We want the mean nearest-neighbour distance of TiO2 (P4_2/mnm) to come to 1.8933 Å, within 0.0030 Å, by changing the biaxial strain in the (110) plane. Calculations with Buckingham in LAMMPS show when it does. Only the settings -3, -1.5, 0, +1.5 and +3 % are available for runs.

Start with 0 %: the result is 1.9271 Å. Because stretching a crystal usually moves its atoms apart, a value that is too high points to -3 %. That run gives 1.8939 Å. The result is within the tolerance, so no more runs are needed. The search took two runs.